# A search over thickness of a film with (110) faces for a chosen minimum direct gap of AlP (zinc blende)

This search concerned the thickness of a film with (110) faces needed for AlP (zinc blende) to reach a minimum direct gap of 1.45 eV, within 0.05 eV. The minimum direct gap was calculated with PBEsol, using PySCF 2.15.1. Prior to these calculations, PBE had been used to relax the crystal structures. The calculations were restricted to the settings 5.8, 9.7, 13.6 and 17.5 Å, and no other values were accessible.

Starting at 9.7 Å, the first result was 1.22 eV. The value was too low. Since one run alone did not show which way to go, a second run followed at 5.8 Å, giving 0.47 eV.

Since the last step had led away from the target, the search turned to the other side, to 17.5 Å, which gave 1.46 eV. The search was therefore finished, having reached 1.45 eV within the tolerance.